Finding the biaxial strain in the (001) plane that gives AuPdSn8 (C222) a chosen in-plane stress

At which biaxial strain in the (001) plane does AuPdSn8 (C222) have an in-plane stress of 0.7 GPa, within 0.2 GPa? Calculations with PBE in VASP provide the answer. Runs exist for -2, -1, +1 and +2 % and for no other settings, so the question has to be answered on this grid.

A first calculation at -2 % yields -2.3 GPa.

Our current result is too low. We know from physics that more stretching needs more tensile stress. This points to -1 % as the next setting, and the calculation gives -1.0 GPa.

From a straight line through the two latest points, the target should lie near +0.3 %. The closest setting available, +1 %, yields 0.8 GPa.

This is within the tolerance of the target, so the search ends here.

For reference, the runs described in this section are gathered below, listed in the order in which they were performed.

```
strain (%)  in-plane stress (GPa)
-2                           -2.3
-1                           -1.0
1                             0.8
```